The task was to find, by calculation with PET-OMat-S in UPET 0.3.1, the biaxial strain in the (010) plane at which FeCo2NiB4 (Pm) has a mean nearest-neighbour distance of 1.9585 Å within 0.0008 Å. Keep in mind that we can run it at -2, -1, 0, +1 and +2 %, and at no other setting.

At 0 %, the first calculation gave 1.9568 Å. The value so far is too low. Since stretching a crystal usually moves its atoms apart, the next setting belongs on the side that corrects this, so I tried +1 %, which gives 1.9609 Å. So no available setting works here. The results for the neighbouring settings 0 % and +1 % bracket 1.9585 Å, but both miss the tolerance. 0 % is the closer one, giving 1.9568 Å. If we join the two results with a straight line, it reaches 1.9585 Å at about +0.4 %.